Among 15 crystals of two elements, one with a volume per atom of 47.7 Å³ within 2.0 Å³ is the goal. We compute the volume per atom candidate by candidate with r2SCAN in the unnamed code. We already know the mean atomic mass of every candidate and list it below.

| candidate | mean atomic mass (u) |
|---|---|
| NbSi2 (P6_422) | 49.69 |
| Y3Ge (Cu3Au type) | 84.84 |
| TiO2 (anatase) | 26.62 |
| V2O5 (C2/c) | 25.98 |
| TiP (zinc blende) | 39.42 |
| AgO2 (C2/m) | 46.62 |
| TiO (NiAs type) | 31.93 |
| BaTe (zinc blende) | 132.47 |
| TiSe (NiAs type) | 63.42 |
| ZnS (zinc blende) | 48.72 |
| HfBe2 (P6/mmm) | 65.50 |
| InSe (P-6m2) | 96.90 |
| PbTe (CsCl type) | 167.40 |
| CsBr (rock salt) | 106.41 |
| MgTe (zinc blende) | 75.95 |

The search draws on a trend among crystals of two elements: in earlier results, those with a higher mean atomic mass mostly show a larger volume per atom.

1. First in line is TiO, with a calculated volume per atom of 9.6 Å³.
2. The result falls short of the target. We turn to a crystal with a higher mean atomic mass, BaTe with 132.47 u, and obtain 60.0 Å³.
3. From the last two results, a linear estimate places the target at a mean atomic mass of about 107.93 u. We choose CsBr, whose mean atomic mass of 106.41 u is nearest, and obtain 48.9 Å³.

This matches the target of 47.7 Å³, and the search stops after three runs.